The question here is at which share of Li replaced by Na the formation energy of Li3TaSe3S (R3m) reaches -1.0012 eV/atom, within 0.0040 eV/atom. I answer it with calculations using PBEsol in the unnamed code. Runs are possible only at the following settings: 0, 33.3, 66.7 and 100 %.

Starting at 100 %, the calculation gives -0.9427 eV/atom. The value from the first run, taken at an end of the range, was too high. The settings left to try all lie on the same side of it. Of these, 33.3 % is next, with a result of -0.9995 eV/atom. With this result inside the tolerance, the search is complete after two runs.